Using the unnamed code with HSE06, a series of runs is made to locate the strain along [100] under uniaxial stress at which the maximum zone-centre phonon frequency without LO shift of Ba2NbGaO6 (P4/mmm) matches 694 cm⁻¹ to within 1 cm⁻¹. Only the settings -2.4, -1.6, -0.8 and 0 % are available for these runs.

The first run, at 0 %, gives 707 cm⁻¹. The first run was made at one end of the range of settings, and its value came out too high. Only settings on one side of it therefore remain, so −1.6 % was run next, giving 698 cm⁻¹. A straight line through the last two runs reaches the target at about −2.31 %. The nearest available setting is −2.4 %, which gives 694 cm⁻¹. This is within tolerance of the target, so the search ends here.